Choice of pressure for a set volume per atom of Cd4HgSe4S (R3m)

The question is at which pressure the volume per atom of Cd4HgSe4S (R3m) reaches 24.676 Å³, within 0.100 Å³. Calculations with Stillinger-Weber in LAMMPS answer it. The permitted settings are 0, 2, 4 and 6 GPa. Runs at other settings are not possible.

The search starts at 4 GPa. The value there is 25.435 Å³. The value so far is too high. It is known that pressure lowers the volume per atom. The next setting is chosen on the side this points to. That setting is 6 GPa. It gives 24.705 Å³. This value counts as a match for the target of 24.676 Å³. The search ends here.